**Finding the pressure that gives MgAlInO4 (R3m) its target volume per atom**

At which pressure does the volume per atom of MgAlInO4 (R3m) hit 11.109 Å³, within 0.020 Å³? We find out by running SevenNet-l3i5 calculations in SevenNet. For this study, runs are limited to 0, 1.5, 3, 4.5 and 6 GPa, with nothing in between.

At 0 GPa, the first result is 11.540 Å³. So far the result is too high. We know that pressure lowers the volume per atom, so that points to 1.5 GPa as the next setting. It gives 11.428 Å³.

A linear estimate from the last two points puts the target near 5.8 GPa, so we run the closest setting, 6 GPa, and get 11.121 Å³. The search ends here, since this is within the tolerance. Total: three runs.